Which of 15 crystals of space group P4/mmm that contain antimony has a formation energy of -0.518 eV/atom, within 0.100 eV/atom? To answer this, the formation energy is calculated for one candidate at a time with PBEsol in VASP. The search is guided by the mean atomic mass, known for all candidates and given below.

```
candidate      mean atomic mass (u)
HgSiSb2                       118.0
InTlSb2                       140.7
Cs2AuSbBr6                    106.4
Ba4ScTa2SbO12                  63.5
FeRu6Sb                        98.0
InAu2Sb                       157.6
Sc6AlB2Sb                      44.0
K3Bi2SbO9                      53.4
Ca2ScSbO6                      34.3
In2SbAs                       106.6
Cs2AuSbI6                     134.6
La6AlSb                       122.8
NaSb                           72.4
Cs2AuSbCl6                     79.7
GaAlSb2                        85.1
```

Among crystals of space group P4/mmm that contain antimony, a higher mean atomic mass has mostly gone with a higher formation energy in earlier results, and the choice of candidates is guided by this.

The first calculation, for Ba4ScTa2SbO12, yields -2.881 eV/atom. Since the result falls short of the target, InAu2Sb is chosen next for its higher mean atomic mass of 157.6 u. Its value is 0.015 eV/atom. The last two results, taken on a straight line, point to a mean atomic mass of about 140.3 u. Of those still untried, InTlSb2 (140.7 u) lies closest, and it gives 0.058 eV/atom. This goes against the rule of thumb: InTlSb2 lies further from the target, showing that mean atomic mass is not the whole story. The search goes on. Since the result exceeds the target, La6AlSb is chosen next for its lower mean atomic mass of 122.8 u. Its value is -0.426 eV/atom. The calculation for La6AlSb gives -0.426 eV/atom, which lies within the tolerance. The search ends here, after four runs.